Crystals of space group R3: selection by formation energy

Target: formation energy of −2.8708 eV/atom, tolerance 0.0800 eV/atom, among 11 crystals of space group R3. Formation energy is computed per candidate, using PBEsol in CP2K.

Earlier calculations supply mean nearest-neighbour distance for all candidates, listed below.

\begin{tabular}{lr}
\hline
candidate & mean nearest-neighbour distance (Å) \\
\hline
Ni3PtSi4 & 2.36 \\
AlGa3O6 & 1.92 \\
Sc3GaIn2N6 & 2.05 \\
LaTaPb2O6 & 2.13 \\
Mg2GeSnSe6 & 2.63 \\
AlIn3O6 & 2.01 \\
LuTaPb2O6 & 2.09 \\
Mg2TiSiO6 & 1.87 \\
Zn2SiSnO6 & 1.87 \\
Zr3GaMo3Sn & 2.65 \\
WSn3Pb3O12 & 2.08 \\
\hline
\end{tabular}

Guide for the selection: in earlier results for crystals of space group R3, mean nearest-neighbour distances and formation energies mostly rise together.

AlIn3O6 is run first and gives −1.9035 eV/atom. Result too high. Next candidate Mg2TiSiO6, mean nearest-neighbour distance 1.87 Å, smaller than before. Result −2.8769 eV/atom. That matches the target of −2.8708 eV/atom, so this crystal is the answer. Search closed after two runs.